Search over strain along [010] under uniaxial stress for the electronic permittivity of TiSeS (I2_12_12_1)

Looking for the strain along [010] under uniaxial stress that gives TiSeS (I2_12_12_1) an electronic permittivity of 8.658 (within 0.010). Using PBEsol in VASP 6.6.1. Settings are limited to -1, 0, +1 and +2 %. Other values cannot be run.

At +2 % the value is 8.568. The first run used the setting at one end of the range. Its value was too low. Only settings on one side are left, so 0 % is next. It gives 8.738. A line through the last two points hits the target near +0.9 %. Closest option is +1 %. Got 8.653. That is within the tolerance. We stop here.